## Dependence of the density of SiGe3 (P-4m2) on biaxial strain in the (001) plane

This experiment determines, with Tersoff in LAMMPS 22 Jul 2025, the biaxial strain in the (001) plane at which SiGe3 (P-4m2) has a density within 0.020 g/cm³ of 4.494 g/cm³. Only the settings -3, -1.5, 0, +1.5 and +3 % are available for the calculations.

At 0 % the first result is 4.655 g/cm³. At this stage the result is too high, and stretching a crystal usually lowers its density. Setting +3 % is therefore run next. It gives 4.487 g/cm³.

The value is within the tolerance, which ends the search after two runs. An interpolation between runs places the exact value of 4.494 g/cm³ at about +2.88 %.